The question here is at which biaxial strain in the (001) plane the volume per atom of AlBN2 (P-4m2) reaches 7.662 Å³, within 0.020 Å³. We'll answer it with LDA calculations in VASP 6.6.1. Keep in mind that the choices are -3.6, -2.4, -1.2 and 0 %. We can't do a run at any other setting.

We start at 0 % and get 7.915 Å³.

We know that stretching a crystal usually gives it more volume. With the current value too high, the sensible next step is -1.2 %, and that gives 7.788 Å³.

From a straight line through the last two runs, the target should be around -2.4 %. We run at -2.4 %, the nearest available setting, and get 7.657 Å³.

So we're within the tolerance, and that ends the search.